## Selection from crystals of space group R-3m that contain ruthenium for a given mean nearest-neighbour distance

11 crystals of space group R-3m that contain ruthenium are candidates. Target mean nearest-neighbour distance: 2.736 Å, within 0.010 Å. Each is calculated in turn with PET-OMat-S in UPET 0.3.1.

The candidates, with mean atomic mass as already known:

```json
[
  {"candidate": "PdRuSi4", "mean atomic mass (u)": 53},
  {"candidate": "Ni3Ru", "mean atomic mass (u)": 69},
  {"candidate": "CoRu", "mean atomic mass (u)": 80},
  {"candidate": "Al3Ru", "mean atomic mass (u)": 46},
  {"candidate": "Li3PdRu3O8", "mean atomic mass (u)": 37},
  {"candidate": "Al4NiRu", "mean atomic mass (u)": 45},
  {"candidate": "IrRu", "mean atomic mass (u)": 147},
  {"candidate": "RuW", "mean atomic mass (u)": 142},
  {"candidate": "RhRu", "mean atomic mass (u)": 102},
  {"candidate": "RhRu4", "mean atomic mass (u)": 101},
  {"candidate": "FeCoRuGe", "mean atomic mass (u)": 72}
]
```

Among crystals of space group R-3m that contain ruthenium, a higher mean atomic mass has mostly gone with a larger mean nearest-neighbour distance in earlier results. The choice follows this.

1. FeCoRuGe first: 2.499 Å.
2. That is too low, so the next candidate has a higher mean atomic mass: RhRu, with 102 u. It gives 2.699 Å.
3. The result is too low, so RuW follows, its mean atomic mass higher at 142 u. Result 2.772 Å.

For the wanted crystal, the search rule and the results so far give a mean atomic mass between 102 u and 142 u. All untried candidates lie outside this range, so the search ends without a match. RuW came closest, at 2.772 Å.